Screening arsenic-doped crystals by substitution energy

Which of these 10 arsenic-doped crystals reaches a substitution energy of 1.6 eV? A miss of up to 0.3 eV is allowed. We compute the substitution energy of one candidate after another, using SevenNet-l3i5 in SevenNet. Each candidate's change in volume per atom is already known from earlier work. Here they are.

| candidate | crystal structure | defect | change in volume (%) |
|---|---|---|---|
| NiPdGe | P4/nmm | As-doped, cell of 24 atoms | 0.237 |
| BeSe | wurtzite | As-doped, −3% biaxial strain in the (0001) plane, cell of 36 atoms | 0.210 |
| SnGeSiC | P3m1 | As-doped, cell of 36 atoms | -0.554 |
| AlGa5N6 | R3 | As-doped, cell of 48 atoms | 3.011 |
| SiGe6 | R-3m | As-doped, cell of 42 atoms | 0.254 |
| MgO | rock salt | As-doped, cell of 54 atoms | 4.987 |
| Cu2PS4 | I-42m | As-doped, cell of 56 atoms | 0.525 |
| InSb | zinc blende | As-doped, cell of 32 atoms | -1.311 |
| HfSiO4 | I4_1/amd | As-doped, cell of 36 atoms | 4.021 |
| AlIn5N6 | P3m1 | As-doped, cell of 36 atoms | 3.552 |

Among arsenic-doped crystals, a larger change in volume per atom mostly goes with a higher substitution energy. We use this to choose the next candidate.

The first candidate is As-doped SnGeSiC. Its substitution energy comes out at 0.5 eV.

A larger change in volume per atom should bring the value up. So we try As-doped BeSe, at 0.210 %. The result is 1.6 eV.

That matches 1.6 eV. The search ends after two runs.